A crystal with a set minimum direct gap, chosen from crystals that contain zirconium

Among 9 crystals that contain zirconium, the aim is to find a crystal with a minimum direct gap of 1.86 eV, within 0.07 eV. The calculations use PBEsol in the unnamed plane-wave code and treat one candidate at a time.

The table below collects the formation energy of the candidates, as found in earlier calculations.

| candidate | structure | formation energy (eV/atom) |
|---|---|---|
| Ca2ZrTiO6 | I4/m | -3.2670 |
| ZrHfSe4 | P2_1/m | -1.2783 |
| ZrTiPb2O6 | R3m | -2.4484 |
| Sr2ZrTiO6 | Fm-3m | -3.2887 |
| SrSc2ZrO6 | Pmc2_1 | -3.4227 |
| SrZrO3 | cubic perovskite | -3.3224 |
| ScZrTaO6 | P4_2nm | -3.3098 |
| Zr2HfTiO8 | P2/m | -3.3539 |
| Ba2Zr3PbO9 | P4/mmm | -3.0808 |

Since earlier results for crystals that contain zirconium show that those with a higher formation energy mostly have a smaller minimum direct gap, the formation energy of each candidate offered a guide to where its minimum direct gap would lie.

1. The first result is that of SrSc2ZrO6: 3.74 eV.
2. This is above the target, and ZrHfSe4 is chosen next for its higher formation energy of -1.2783 eV/atom. It yields 0.52 eV.
3. This is too low, so a crystal with a lower formation energy is next: ZrTiPb2O6, whose formation energy is -2.4484 eV/atom. It gives 2.73 eV.

Taken together, the results so far and the rule that guided the search place the formation energy of the wanted crystal between -2.4484 eV/atom and -1.2783 eV/atom. None of the candidates still untried falls within that interval, so the search ends here after three runs. The closest result was that of ZrTiPb2O6, at 2.73 eV.